The question was which of 9 crystals with the wurtzite structure has a minimum optical phonon frequency of 229.93 cm⁻¹, within 4.00 cm⁻¹. The minimum optical phonon frequency had to be calculated with vdW-DF-C09 in SIESTA for one candidate at a time.

The following table gives the mean nearest-neighbour distance of the candidates, taken from earlier calculations.

| candidate | mean nearest-neighbour distance (Å) |
|---|---|
| CuO | 1.903 |
| CdSe | 2.628 |
| AlP | 2.382 |
| SiGe | 2.416 |
| GaN | 1.959 |
| InN | 2.179 |
| AlN | 1.900 |
| AlSb | 2.679 |
| ZnO | 1.973 |

Among crystals with the wurtzite structure, a larger mean nearest-neighbour distance has mostly gone together with a lower minimum optical phonon frequency in earlier results, and this guided the search.

For AlSb, the first candidate, the result was 50.66 cm⁻¹. The result being too low, the next candidate was AlN, which has a smaller mean nearest-neighbour distance (1.900 Å). It gave 231.69 cm⁻¹. This is the crystal sought. The search took two runs in total.